## Finding a set elastic constant C12 among crystals that contain copper

Target: an elastic constant C12 of 21.89 GPa, within 4.00 GPa. Candidates: 11 crystals that contain copper. Each is calculated in turn with PET-MAD-S 1.6 in UPET.

Known formation energy, taken from earlier calculations, per candidate:

| candidate | structure | formation energy (eV/atom) |
|---|---|---|
| In4CuAg | I422 | -0.01 |
| AlCuAg2 | I-4m2 | -0.01 |
| InCuAgPd | F-43m | -0.17 |
| NbCu | I4_1/amd | 0.25 |
| GaCuTe2 | I-42d | -0.36 |
| LaCuAsCl | R3m | -1.00 |
| GaCd2CuS4 | I-42m | -0.76 |
| CuAgIrRu | P3m1 | 0.17 |
| ZnCu2GeS4 | I-42m | -0.59 |
| Al4CuIr | I422 | -0.46 |
| Cu4SbAs | P4mm | 0.04 |

In earlier data on crystals that contain copper, candidates whose formation energy is higher mostly also have an elastic constant C12 that is higher. The next pick relies on this. The search starts with Al4CuIr. The result is 137.51 GPa. The result is above the target. LaCuAsCl has a lower formation energy (-1.00 eV/atom) and is tried next. It gives 23.12 GPa. This is the crystal searched for. The search ends.